# Looking through crystals of space group Pmm2 for a wanted effective electron mass

Using r2SCAN in VASP 6.6.1, calculate the effective electron mass of 11 crystals of space group Pmm2 one by one until one comes to 0.667 mₑ within 0.020 mₑ. Minimum direct gap for each candidate, from earlier calculations:

```
candidate    minimum direct gap (eV)
KLaTi2O6                        2.45
KLaHf2O6                        4.34
Mg2ZnHgTe3S                     1.10
Al4As3P                         1.76
BeCdSeS                         2.03
HgPbSeS                         1.19
GaCuSeS                         0.53
ScCuSeS                         1.86
RbYSO                           1.81
Al3Ga3As2P4                     1.83
BaZr2PbO6                       4.06
```

Past results for crystals of space group Pmm2: where the minimum direct gap is larger, the effective electron mass is mostly larger too. Choosing candidates on that basis.

Began with HgPbSeS and got 0.250 mₑ. Too low, so next a crystal with a larger minimum direct gap: KLaTi2O6 (minimum direct gap 2.45 eV), which gives 0.662 mₑ. This crystal meets the target of 0.667 mₑ. Search ended after two runs.